The task is to find the strain along [110] under uniaxial stress at which LaTa2AgO7 (I-4m2) has a transverse strain of −0.7 %, to within 0.1 %. Each run uses PBE in Quantum ESPRESSO. Runs can only be done at -2, -1, +1 and +2 %. Nothing in between is available.

At +1 %, the first calculation yields −0.4 %. The value so far is too high. Since a crystal that is stretched in one direction usually shrinks across it, the next run moves to +2 %, which gives −0.7 %. That is close enough to the target of −0.7 %, so the search stops here after two runs.